For Nd2NiO4 (I4/mmm), the biaxial strain in the (110) plane is varied until the strain normal to the plane comes within 0.100 % of −0.893 %. All runs use PBEsol in VASP. No setting other than -2, -1, +1 and +2 % is open for a run.

First run: 0.588 % at −1 %. So far the result is too high. Since a crystal that is stretched in a plane usually gets thinner across it, the search moves to +1 %. The value there is −0.589 %. The last step went the right way but not far enough. The next run is at +2 %, further on. It gives −1.118 %. The results for +1 % and +2 % lie on either side of −0.893 %. These two settings are neighbours, so nothing lies between them. Neither is close enough. +2 % comes closest, with −1.118 %. Interpolating in a straight line gives about +1.6 %.

Each run from the text above appears in the following table. Rows follow the order of the runs.

| strain (%) | normal strain (%) |
|---|---|
| −1 | 0.588 |
| 1 | −0.589 |
| 2 | −1.118 |